Biaxial strain in its plane and the mean nearest-neighbour distance of Sn2TeSe2S (single layer): locating a target value

The task is to find the biaxial strain in its plane at which Sn2TeSe2S (single layer) has a mean nearest-neighbour distance of 2.728 Å. A deviation of 0.002 Å is allowed. Each run is a calculation with MACE-MPA-0, done in MACE. Only the following settings can be computed: -0.75, 0, +0.75 and +1.5 %.

First, a run at 0 %. This gives 2.725 Å. We have a value that is too low. It is known that stretching a crystal usually moves its atoms apart. This points to +1.5 % as the next setting. That run gives 2.742 Å. The target lies between the results at 0 % and +1.5 %. So the next run is at +0.75 %, between the two. It gives 2.734 Å. Compare the neighbouring settings 0 % and +0.75 %. One result lies above 2.728 Å and one below. Neither is within the tolerance, so no setting fits. The nearer result belongs to 0 %: 2.725 Å. A straight line between them meets the target at about +0.25 %.